Objective: a formation energy of −1.24 eV/atom ± 0.09 eV/atom among 14 crystals of four elements. Method: LDA in SIESTA, one candidate per run.

Earlier calculations give the following values of mean nearest-neighbour distance for the candidates.

```
candidate            mean nearest-neighbour distance (Å)
CdCu2GeTe4 (I-42m)                                2.5834
ZrTiSe2S2 (P3m1)                                  2.5129
Sr2HfPbO6 (C2/m)                                  2.1391
GePbSeS (Pm)                                      2.7192
LiAgGeN2 (P-4m2)                                  2.0141
TaMo3Te3Se5 (Pm)                                  2.5868
Al2GaInS6 (P-3m1)                                 2.3887
Sr2LiAuO4 (P4/mmm)                                2.1368
Ga3In2Sb3P2 (Imm2)                                2.4796
ZnCd2HgS4 (Pc)                                    2.4071
In2CuAgS4 (I-4)                                   2.3424
W4TeSe4S3 (Cm)                                    2.4672
Be2Cd4Te3Se3 (P3m1)                               2.4789
HfNbW2Mo2 (Imm2)                                  2.7642
```

For crystals of four elements, earlier results link a larger mean nearest-neighbour distance to a mostly higher formation energy. The next candidate is chosen on that basis.

Ga3In2Sb3P2 is calculated first and gives −0.16 eV/atom. Above target. The next candidate, Sr2HfPbO6, has a smaller mean nearest-neighbour distance of 2.1391 Å and returns −3.06 eV/atom. By a linear estimate the target corresponds to a mean nearest-neighbour distance of about 2.3528 Å. The nearest remaining candidate, In2CuAgS4 (2.3424 Å), gives −0.59 eV/atom. Search closed without a match. From the results so far and the rule guiding the search, the wanted crystal should have a mean nearest-neighbour distance between 2.1391 Å and 2.3424 Å, yet none of the untried candidates falls in that range. The closest result was that of In2CuAgS4, at −0.59 eV/atom.